The question considered here is which share of P replaced by As brings the lattice parameter c of Au2P3 (C2/m) to 4.67 Å, to within 0.01 Å. It is answered by calculations in UPET with PET-MAD-S 1.6+D3(BJ). Runs were possible at 0, 5.56, 8.33 and 16.67 % only, and the discussion below is confined to these settings.

As a starting point, the calculation at 5.56 % gives 4.70 Å. The value lies above the target. To establish the direction of the dependence, the calculation is repeated at 0 %, where the result is 4.67 Å. This is sufficiently close to the target value of 4.67 Å, and the search ends here.